Which crystal should we pick? The candidates are 11 crystals of four elements. The goal is a minimum direct gap of 2.9 eV, within 0.1 eV. We compute the minimum direct gap of each candidate separately, with revPBE in SIESTA 5.4.2. The table below lists the volume per atom for each candidate. These values come from earlier calculations.

| candidate | structure | volume per atom (Å³) |
|---|---|---|
| Cu2ZnSnS4 | I-4 | 21.4 |
| InCuPI | I2_12_12_1 | 29.8 |
| Cd5Te2Se2S | R3m | 32.0 |
| TiCdSi2O7 | C2 | 11.9 |
| YScGaN3 | I4mm | 12.7 |
| Sr3Hf2SnO9 | P-3m1 | 14.5 |
| Sr2ZrHfN4 | C2/m | 14.9 |
| Ge2Sn2Te3Se | Cm | 31.3 |
| RbZr2InO6 | I-42m | 14.1 |
| Ca2HfSnO6 | Fm-3m | 14.0 |
| ZrTiPb2O6 | P4/mmm | 13.8 |

Among crystals of four elements, a larger volume per atom mostly goes with a smaller minimum direct gap. This guides our choice.

We start with Sr2ZrHfN4. The result is 0.8 eV. Since the value is too low, a crystal with a smaller volume per atom is chosen next. This is TiCdSi2O7, with 11.9 Å³, and it gives 2.9 eV. That is our crystal. In total we made two runs.